## Which value of the share of N replaced by O gives YScInN3 (I4mm) the wanted lattice parameter c

Using PET-OMAD-S+D3(BJ) in UPET 0.3.1, we searched for the share of N replaced by O at which YScInN3 (I4mm) has a lattice parameter c of 13.837 Å, within 0.006 Å. Only 0, 3.7, 6.67 and 16.67 % are available as settings for the runs.

At 6.67 %, the result is 13.742 Å. Since the result is too low, we tried 16.67 % to see the trend. It gives 13.715 Å. The value moved away from the target. The next run, at 0 % on the other side, gives 13.837 Å. The search stops here, since the result matches 13.837 Å within the tolerance.